We look for an electron affinity of 1.6 eV, within 0.1 eV, among 8 films with (110) faces. Each candidate is calculated in turn with optB88-vdW in SIESTA.

Earlier calculations give the following values of band gap for the candidates.

\begin{tabular}{lrrr}
\hline
candidate & crystal structure & film & band gap (eV) \\
\hline
LiCl(110) & rock salt & 7.2 Å & 5.208 \\
SiC(110) & zinc blende & 6.2 Å, H-capped & 2.644 \\
ZrSnS4(110) & Imma & 10.3 Å & 0.918 \\
CdTe(110) & – & 14 Å, Te at the surface & 1.128 \\
Cd3Te2S(110) & – & 14 Å, S at the surface & 0.822 \\
Cd3Te2Se(110) & – & 14 Å, Se at the surface & 0.956 \\
Si(110) & diamond & 3.8 Å, H-capped & 2.247 \\
CdSnP2(110) & I-42d & 6.3 Å & 0.568 \\
\hline
\end{tabular}

For films with (110) faces, earlier results suggest that band gap and electron affinity move in opposite directions: a larger band gap usually means a smaller electron affinity. This is how the candidates are chosen.

The search begins with Cd3Te2S(110), whose electron affinity is 4.5 eV. Since the value lies above the target, we take LiCl(110), whose band gap is larger at 5.208 eV. Its result is 1.6 eV. This crystal is the one that was looked for, so the search stops here.